To find which of 12 crystals of space group R-3m reaches an elastic constant C12 of 111.7 GPa (within 2.0 GPa), I calculated candidates one after the other using PET-OMAD-S+D3(BJ) in UPET 0.3.1. I have listed the formation energy for every candidate below, as known from earlier calculations.

<table>
<tr><th>candidate</th><th>formation energy (eV/atom)</th></tr>
<tr><td>Sc3In2N5</td><td>-1.304</td></tr>
<tr><td>ScAl2GaN4</td><td>-1.335</td></tr>
<tr><td>ScGaN2</td><td>-1.241</td></tr>
<tr><td>Y2ScGaN4</td><td>-1.569</td></tr>
<tr><td>ScInN2</td><td>-1.062</td></tr>
<tr><td>SiGe5N8</td><td>-0.442</td></tr>
<tr><td>GaInN2</td><td>-0.078</td></tr>
<tr><td>YScGa2N4</td><td>-1.134</td></tr>
<tr><td>Y2Al3In3N8</td><td>-0.884</td></tr>
<tr><td>Sc6AlN7</td><td>-2.104</td></tr>
<tr><td>Y3Sc2N5</td><td>-2.053</td></tr>
<tr><td>GaAlN2</td><td>-0.887</td></tr>
</table>

The guide here was a trend from earlier results for crystals of space group R-3m, in which a higher formation energy mostly comes with a higher elastic constant C12. Starting with ScAl2GaN4, I got an elastic constant C12 of 122.8 GPa. That is too high, so the next candidate needed a lower formation energy: Y2ScGaN4, with -1.569 eV/atom. It gave 136.3 GPa. Contrary to the rule of thumb, Y2ScGaN4 ended up further from the target, so other things besides the formation energy matter too. To bring the value down, I chose Sc6AlN7, with a lower formation energy of -2.104 eV/atom, and it gave 110.6 GPa. That matches the target of 111.7 GPa, so the search among the crystals ended here after three runs.